### Selecting one of the crystals that contain magnesium by its minimum direct gap

Our task is to find, among 11 crystals that contain magnesium, a crystal whose minimum direct gap equals 5.890 eV within 0.200 eV. Calculations with HSE06 in VASP are carried out for one candidate at a time. The structures on which these results rest had been relaxed with r2SCAN beforehand. The known values of the mean atomic mass for the candidates are given in the following table.

| candidate | structure | mean atomic mass (u) |
|---|---|---|
| CaMgO2 | Pmmn | 24 |
| MgAu2GeSe4 | I-42m | 101 |
| Mg3Hg2S5 | I-4m2 | 63 |
| Ca2Mg4Bi3Sb | P3m1 | 93 |
| SrMg2N2 | P-3m1 | 33 |
| CaMg2SbN | P4/mmm | 45 |
| Mg2Zn2TeS3 | P3m1 | 50 |
| MgAu2SiSe3S | Cm | 89 |
| Mg2PN3 | Cmc2_1 | 20 |
| MgSnS3 | Cm | 48 |
| CaMg2AsN | P4/mmm | 36 |

Since earlier results for crystals that contain magnesium show that a higher mean atomic mass mostly accompanies a smaller minimum direct gap, we let the mean atomic mass guide the choice.

1. The first candidate is MgSnS3. Its minimum direct gap comes out as 1.872 eV.
2. The result falls short of the target. We therefore turn to Mg2PN3, whose mean atomic mass is lower at 20 u, and obtain 5.868 eV.

The value is within the tolerance of the target, and this crystal is the one sought.